The question is at which strain along [0001] under uniaxial stress the density of Li2Sb2Te3O3 (R3) reaches 5.394 g/cm³, within 0.004 g/cm³. I answered it with PET-OMat-S calculations in UPET 0.3.1. I can only run the calculations at -3, -2, -1 and 0 %, so the answer has to come from one of those settings.

First I tried 0 %. That gives 5.303 g/cm³. The current value is too low. I went to −2 % because stretching a crystal usually lowers its density, and that run returned 5.367 g/cm³.

A straight line through the last two runs reaches the target at about −2.8 %. The nearest setting I can use is −3 %, which gives 5.393 g/cm³. That falls inside the tolerance, and the search took three runs in total.